## Finding the biaxial strain in the (0001) plane that gives NbCrSiC (R3m) a target strain normal to the plane

For NbCrSiC (R3m), the biaxial strain in the (0001) plane giving a strain normal to the plane of -2.2 % within 0.2 % is sought through PET-OMat-S calculations in UPET 0.3.1. Within this study, simulations are restricted to -2, -1, +1 and +2 %.

Starting from -1 %, the result is 1.0 %. At this stage the result is too high. It is known that a crystal that is stretched in a plane usually gets thinner across it. The search therefore moves to +2 %, which yields -2.2 %. Agreement with the target of -2.2 % is within the tolerance, which concludes the search after two runs.